At which share of Ca replaced by Sn does the mean nearest-neighbour distance of Ca2Ta2O7 (Fd-3m) reach 2.0423 Å, within 0.0010 Å? I answer this with PBEsol calculations in CP2K. I can run calculations only at the following settings: 0, 25, 50, 75 and 100 %.

My first run is at 100 %. It gives 2.0726 Å. My first run used the setting at one end of the range, and its result came out too high. That leaves only settings on one side, so I ran 50 % next, which gives 2.0532 Å. The linear estimate from the last two runs is about 22 %. I run the closest setting, 25 %, and get 2.0480 Å. That moved toward the target without reaching it. The next run is further on, at 0 %, and gives 2.0429 Å. This meets the target within the tolerance, which ends the search after four runs.